For MgGa4CdO8 (F-43m), the Debye temperature should reach 494 K, within 6 K. The task is to find the share of Ga replaced by Al at which this happens. Each run is a SevenNet-0 calculation in SevenNet 0.13.0. Results can be computed for 25, 50, 75 and 100 %, but not for any other setting.

The first run, at 50 %, gives 528 K. This is too high. One result is not enough to tell which way to change the setting. I therefore tried 100 %, which gives 608 K. A straight line through the last two runs reaches the target at about 29 %. The nearest available setting is 25 %. It gives 495 K. This result is within the tolerance of the target. The search ends here.